### Looking among films with (010) faces for a set surface energy

Aim: among 11 films with (010) faces, find one with a surface energy of 0.53 J/m², within 0.06 J/m². Candidates are calculated one by one with PBE in VASP.

From earlier calculations, the candidates have the following values of mean nearest-neighbour distance.

```
candidate	crystal structure	film	mean nearest-neighbour distance (Å)
YNbO4(010)	C2/c	16.6 Å	1.945
ZnBi(010)	Pbca	4.1 Å	2.642
ZnCdHg2S4(010)	Cm	6.2 Å	2.421
AlGaIn2Sb4(010)	Cm	6.8 Å	2.740
CoNiSiGe(010)	P2_1/m	9.7 Å	2.267
GaPd2(010)	Pnma	4.1 Å	2.552
TiNiSi(010)	Pnma	7.3 Å	2.366
NiSb2(010)	Pnnm	12.7 Å	2.527
Ni3Pd2PtSi3(010)	Amm2	21.3 Å	2.364
Ba3Cd2Sb4(010)	C2/m	7.4 Å	3.031
Sr2ZnWO6(010)	P2_1/c	8.5 Å	1.994
```

In earlier results for films with (010) faces, the surface energy was mostly lower where the mean nearest-neighbour distance was larger. This rule, limited to films with (010) faces, informs the selection. The first candidate is GaPd2(010), with a surface energy of 1.34 J/m². That is too high, so next comes a crystal with a larger mean nearest-neighbour distance: Ba3Cd2Sb4(010), at 3.031 Å. It gives 0.52 J/m². Ba3Cd2Sb4(010) gives 0.52 J/m², close enough to 0.53 J/m², after two runs in all.